## Looking for the biaxial strain in the (0001) plane that gives Mg2AsCl (P3m1) the wanted strain normal to the plane

We want the strain normal to the plane of Mg2AsCl (P3m1) at 0.6 %, within 0.1 %, and need the biaxial strain in the (0001) plane that gets us there. Method: PBE, program: GPAW 26.7.0. The available settings are limited to -2.4, -1.2, +1.2 and +2.4 %, and the answer must be sought among these.

At -2.4 % the first run comes out at 1.2 %. With the value too high and knowing that a crystal that is stretched in a plane usually gets thinner across it, we step over to +1.2 %. That run gives -0.6 %. Going by a linear estimate, about -1.2 %. The nearest setting is -1.2 %, giving 0.6 %. That is within the tolerance, so the search stops here after three runs.